Which of 11 crystals that contain iron has a net spin moment per atom of 1.4 μB, within 0.1 μB? Candidates are calculated one by one with r2SCAN in the unnamed code. All crystals were relaxed with PBE first. The density of states near the Fermi level of every candidate is known from earlier calculations and listed below.

| candidate | DOS within 0.2 eV of the Fermi level (states/eV per atom) |
|---|---|
| FeO (rock salt) | 0.63 |
| MnFe2Pt (Pmm2) | 0.63 |
| MnFe5Ge2Sn2 (Cm) | 0.53 |
| FeCoNi (P3m1) | 0.95 |
| Fe5Ni4Pt (Pmmm) | 0.62 |
| Fe7CoN2 (P4/mmm) | 0.68 |
| MnFe2Co (Imm2) | 0.70 |
| Fe2Pd (P-3m1) | 0.89 |
| Al2FeB6 (R-3m) | 0.19 |
| Fe3Co5 (Pmm2) | 0.61 |
| Fe3CoB2 (Fmm2) | 0.53 |

In earlier results on crystals that contain iron, densities of states near the Fermi level and net spin moments per atom mostly rise together: a higher density of states near the Fermi level, a larger net spin moment per atom. That guides the choice.

First up: Fe5Ni4Pt. Result: 1.8 μB. To bring the value down, the next candidate has a lower density of states near the Fermi level: MnFe5Ge2Sn2 (0.53 states/eV per atom). It returns 1.4 μB. That matches 1.4 μB within the tolerance, so this is the crystal.